**Biaxial strain in the (0001) plane and the in-plane stress of SnSeS (P3m1)**

Calculations with PBE+D3(BJ) in VASP are used to identify the biaxial strain in the (0001) plane that brings the in-plane stress of SnSeS (P3m1) to -2.142 GPa, within 0.200 GPa. Results can be obtained at -1.5, -0.75, +0.75 and +1.5 %, and at no other settings.

The starting point is +1.5 %, which gives 1.787 GPa. The result so far is too high. The relation that more stretching needs more tensile stress determines the side on which the search continues, and the calculation at -0.75 % yields -1.000 GPa.

A straight line fitted to the last two values meets the target at approximately -1.67 %. The run at -1.5 %, the setting closest to this estimate, returns -2.076 GPa. The result is therefore close enough to the target of -2.142 GPa, and the search ends after three runs.

All of the runs are collected below, in the sequence in which they were made.

```
strain (%)  in-plane stress (GPa)
1.5                         1.787
-0.75                      -1.000
-1.5                       -2.076
```